The task is to determine the pressure at which the volume per atom of MgTi2NiO6 (R3) reaches 10.33 Å³, within 0.02 Å³. This is addressed by calculations with rigid-ion Morse in LAMMPS 22 Jul 2025. Calculations are available only at the following settings: 0, 2.5, 5 and 7.5 GPa.

A first calculation at 0 GPa yields 10.48 Å³. With the result too high, the next setting is chosen on the side indicated by physics: pressure lowers the volume per atom. The run at 2.5 GPa returns 10.33 Å³. This satisfies the tolerance, and the search is concluded.